### Search over pressure for a given volume per atom of InBSb2 (R3m)

At which pressure does the volume per atom of InBSb2 (R3m) come to 24.3 Å³, within 0.1 Å³? Calculations with AM05 in VASP are used to answer this. Results can be obtained for 0, 1.5, 3 and 4.5 GPa, and for no setting in between or beyond.

The initial run is at 0 GPa. It gives 25.7 Å³. The last result is too high. Given that pressure lowers the volume per atom, the search moves to 1.5 GPa. This setting yields 25.0 Å³. A straight line through the last two runs reaches the target at about 3.0 GPa. The nearest available setting is 3 GPa, which gives 24.3 Å³. This is within the tolerance, and the search ends here.